Tuning the strain normal to the plane of Cs2SnCl6 (Fm-3m) by biaxial strain in the (001) plane

The biaxial strain in the (001) plane giving a strain normal to the plane of -0.45 % ± 0.09 % for Cs2SnCl6 (Fm-3m) is sought. Runs are made with PBEsol in VASP. The available settings are limited to -1, -0.5, +0.5 and +1 %.

Run 1, at -1 %: 0.94 %.

Because a crystal that is stretched in a plane usually gets thinner across it, and the value obtained so far is too high, the search was moved to +0.5 %. This run gave -0.44 %.

This falls within the tolerance, so no further settings were tried.